The biaxial strain in the (001) plane at which the mean nearest-neighbour distance of Ni3PtSi3Ge (Pm) reaches 2.3273 Å, within 0.0010 Å, is determined from MACE-MPA-0 calculations performed with MACE. Calculations were restricted to -2.4, -1.2, 0, +1.2 and +2.4 %.

A value of 2.3382 Å results from the initial calculation at 0 %. The value obtained so far was too high. Since stretching a crystal usually moves its atoms apart, the search was moved to −2.4 %, where 2.3275 Å was obtained. The tolerance is therefore satisfied, and the search was completed after two runs.